At which biaxial strain in the (001) plane does the density of states near the Fermi level of SrCa6Cd (P4/mmm) come to 1.06 states/eV per atom, within 0.01 states/eV per atom? We find out with PBEsol in GPAW. Our data set gives results at -1.6, -0.8, 0, +0.8 and +1.6 % only.

We begin with -0.8 %. This gives 1.10 states/eV per atom.

The result lies too high. A single run cannot show the trend. We test 0 % and get 1.06 states/eV per atom.

That is close enough to 1.06 states/eV per atom, and we stop here after two runs.